Calculations with MACE-MPA-0 in MACE 0.3.16, one candidate at a time, are used to find which of 13 crystals of space group I-4 has a formation energy of −0.5292 eV/atom, allowing 0.1000 eV/atom. The table below gathers the mean nearest-neighbour distance of each candidate, taken from earlier calculations.

```
candidate    mean nearest-neighbour distance (Å)
Sc2CuAgS4                                  2.410
Zr2HfGeO8                                  1.955
SrZrNbPbO6                                 2.186
Zr2HfSnO8                                  2.050
Ga4InSb5                                   2.704
Ag2GePbSe4                                 2.560
BaLiAgGeSe4                                2.586
Si4GeSnC2                                  2.082
Be2SiSnP4                                  2.234
SrCaTiPtO6                                 2.081
Zr2HfSiO8                                  1.896
MgZnAlCuTe4                                2.668
AlInAg2Se4                                 2.518
```

Earlier results for crystals of space group I-4 offer a useful guide: among them, a larger mean nearest-neighbour distance mostly goes with a higher formation energy. That pattern shapes the choice of which candidate to try.

The first candidate is SrCaTiPtO6, and its formation energy comes out at −2.4721 eV/atom.

That is too low, so the next candidate should have a larger mean nearest-neighbour distance: AlInAg2Se4, with 2.518 Å. It gives −0.5396 eV/atom.

That is within the tolerance, so this crystal is the one the search was looking for, found after two runs.